Share of S replaced by Se that gives BiSI (Pnma) the wanted formation energy

The workflow varies the share of S replaced by Se for BiSI (Pnma). It stops when the calculated formation energy is within 0.0010 eV/atom of -0.5834 eV/atom. All runs use PET-MAD-S 1.6 in UPET 0.3.1. Calculations are restricted to the settings 0, 25, 50, 75 and 100 %.

The search starts at 0 %. The result is -0.5899 eV/atom.

An extreme setting was used first. Its result is too low. This leaves the settings on one side only. The workflow selects 25 % from them and obtains -0.5830 eV/atom.

The result is close enough to the target. The search finishes after two runs.

An interpolation between the runs puts the exact value of -0.5834 eV/atom at about 23.6 %.